For LuGa2InO6 (R3), the biaxial strain in the (0001) plane is to be found at which the band gap equals 2.33 eV within 0.01 eV. Runs are made with PBEsol+D3 in SIESTA. The crystal structures were relaxed beforehand with PBEsol. No settings other than -1.6, -0.8, 0, +0.8 and +1.6 % are available for runs.

At −0.8 %, a value of 2.48 eV is obtained.
The value is above the target, and the direction of change is not yet known, so +0.8 % is tried next. It gives 2.33 eV.
The target of 2.33 eV is thus reached within the tolerance, and the search ends here.